**Selecting one of the crystals of space group P3m1 that contain oxygen by its density**

Among 11 crystals of space group P3m1 that contain oxygen, I searched for one whose density equals 6.18 g/cm³ to within 0.09 g/cm³, using PET-OMat-S calculations in UPET 0.3.1, one candidate at a time.

For all candidates, the mean atomic mass is known beforehand. The values are listed below.

```
candidate   mean atomic mass (u)
Zn5NiO6                    40.13
MgZnCuO3                   33.54
LiCuO2                     25.62
MgCoO2                     28.81
InAgSO                     67.69
Mg2CdCu3O6                 37.30
MgZn2O3                    33.84
ZnCoO2                     39.08
Cd3SnO4                    64.99
LaAgSO                     73.71
ZrSi2GeO8                  29.00
```

To choose among the candidates, I relied on earlier results for crystals of space group P3m1 that contain oxygen: in these, the density is mostly higher where the mean atomic mass is higher. The density of Zn5NiO6, the first candidate, is 5.39 g/cm³. Since the result falls short of the target, the next candidate has a higher mean atomic mass. I took Cd3SnO4 (64.99 u) and obtained 6.20 g/cm³. This crystal is therefore the one I was looking for.